To locate the share of Sb replaced by Bi that brings the transverse speed of sound of LaSb (rock salt) to 1.94 km/s (tolerance 0.02 km/s), we carried out a series of PBEsol calculations with VASP 6.6.1. Calculations are available only at the following settings: 0, 25, 50, 75 and 100 %.

The first setting, 25 %, gives a value of 2.09 km/s. This lies above the target. A second run at 0 %, needed to determine the direction of change, yields 2.21 km/s. A straight line through the last two runs reaches the target at about 56 %. The nearest available setting, 50 %, gives 2.01 km/s. The straight line through the last two points meets the target at roughly 67 %. We therefore ran 75 %, the nearest available setting, and obtained 1.93 km/s. The result is within the tolerance, so no further runs were required.

The table below summarizes all runs described above, in chronological order.

| share replaced (%) | transverse speed of sound (km/s) |
|---|---|
| 25 | 2.09 |
| 0 | 2.21 |
| 50 | 2.01 |
| 75 | 1.93 |